This memo reports a search among 13 crystals that contain barium for one with an effective electron mass of 0.23 mₑ, to within 0.02 mₑ. Candidates are calculated one after another with r2SCAN+rVV10 using VASP 6.6.1. Structures used here had been relaxed beforehand with r2SCAN.

Earlier calculations give the band gap for every candidate, as listed below.

| candidate | structure | band gap (eV) |
|---|---|---|
| BaSr2Ti3O9 | P4/mmm | 2.218 |
| BaCaHf2O6 | I-42m | 4.676 |
| Ba3Ti2PbO9 | Cmmm | 1.726 |
| Ba3Ti2SnO9 | Cmmm | 2.691 |
| BaAg2S2 | I4/mmm | 1.331 |
| Ba2SrTi3O9 | Pm | 2.433 |
| Ba3ZrTi2O9 | Pmm2 | 2.538 |
| Ba3ZrTi2O9 | Cmmm | 2.474 |
| BaSr2Sn3O9 | P4/mmm | 1.903 |
| Ba3TiSn2O9 | P4/mmm | 2.076 |
| Ba2ZrPbO6 | Fm-3m | 2.662 |
| Ba2ZrPbO6 | P4/mmm | 1.818 |
| Ba2ScNbO6 | P4/mmm | 0.846 |

Earlier results for crystals that contain barium show that those with a larger band gap mostly have a larger effective electron mass. This guides the choice of candidates.

First up is Ba3TiSn2O9, at 0.27 mₑ. With the result too high, the search moves to BaSr2Sn3O9, whose band gap is 1.903 eV, a smaller value. It yields 0.22 mₑ. The crystal meets the requirement, so no further candidates are checked. Total: two runs.